Question: which of the 15 crystals that contain antimony reaches a Fermi velocity of 9.675 ×10⁵ m/s, within 0.200 ×10⁵ m/s? It is answered by calculating one candidate at a time with PBE in GPAW.

From earlier calculations, the candidates have the mean nearest-neighbour distances shown in the table.

```
candidate          mean nearest-neighbour distance (Å)
PtSb (NiAs type)                                 2.788
BiSb (CsCl type)                                 3.370
CuSbTe2 (R-3m)                                   2.896
MnNi2Sb (Heusler)                                2.623
B2SbN (R3m)                                      1.787
InAuSb2 (P-4m2)                                  2.739
GaAuPdSb (P3m1)                                  2.699
CrWSb2 (P-6m2)                                   2.749
In2SbAs (C222)                                   2.913
Zn2PbSb (Pm)                                     2.802
AlFeSbN (P3m1)                                   2.062
Pb2SbF (P4/mmm)                                  2.765
AlInSbN (P3m1)                                   2.177
MgRuSb2 (R3m)                                    2.678
B2SbN (P3m1)                                     1.792
```

Since earlier results for crystals that contain antimony mostly pair a larger mean nearest-neighbour distance with a higher Fermi velocity, this trend directs the search.

For GaAuPdSb, the first candidate, the calculation gives 8.067 ×10⁵ m/s.

Since the value is too low, the search moves to a larger mean nearest-neighbour distance. The choice is In2SbAs (2.913 Å), which gives 9.609 ×10⁵ m/s.

Match found. The search is complete after two runs.